## Selection from crystals of space group I-4m2 that contain selenium by transverse speed of sound

Among 9 crystals of space group I-4m2 that contain selenium, one with a transverse speed of sound of 1.695 km/s within 0.030 km/s is searched for. Each candidate is calculated in turn with PBEsol using VASP.

The table below lists the mean nearest-neighbour distance of every candidate, as obtained in earlier calculations.

| candidate | mean nearest-neighbour distance (Å) |
|---|---|
| Cd4HgSe5 | 2.6401 |
| Cd5TeSe2S2 | 2.6063 |
| Mg2Cd3Se5 | 2.5968 |
| Cd3SeS2 | 2.5486 |
| Cd2HgSe2S | 2.5913 |
| Cd5TeSe4 | 2.6596 |
| MgCd4Se5 | 2.6170 |
| MgZn2Se2S | 2.4143 |
| Zn3Be2Se4S | 2.3126 |

In choosing among the candidates, use is made of the observation that, for crystals of space group I-4m2 that contain selenium, a larger mean nearest-neighbour distance mostly goes with a lower transverse speed of sound. For MgZn2Se2S, the first candidate, the transverse speed of sound comes out as 2.330 km/s. Since the value is too high, Mg2Cd3Se5 is calculated next for its larger mean nearest-neighbour distance of 2.5968 Å. The result is 1.782 km/s. A linear estimate from the last two results places the target near a mean nearest-neighbour distance of 2.6258 Å. The closest remaining candidate, MgCd4Se5 at 2.6170 Å, yields 1.713 km/s. This crystal is therefore the one that was sought, and the search ends.